The aim of this search is the biaxial strain in the (001) plane that brings the minimum direct gap of Ga5As4P (Imm2) to 1.27 eV within 0.03 eV. All runs use r2SCAN in VASP 6.6.1. For this question I am limited to the settings -1.5, 0, +1.5 and +3 %, and I cannot place runs between them.

At 0 % I get 1.18 eV. The value is below the target, and with a single point I cannot tell which way to move. I tried +3 % next and got 0.73 eV.

Since the result moved away from the target, I reversed direction to -1.5 %. There the value is 1.25 eV. Since this is within the tolerance, no further runs were needed.

The table below lists all the runs I have described so far, in the order I made them.

```
strain (%)  minimum direct gap (eV)
0                              1.18
3                              0.73
-1.5                           1.25
```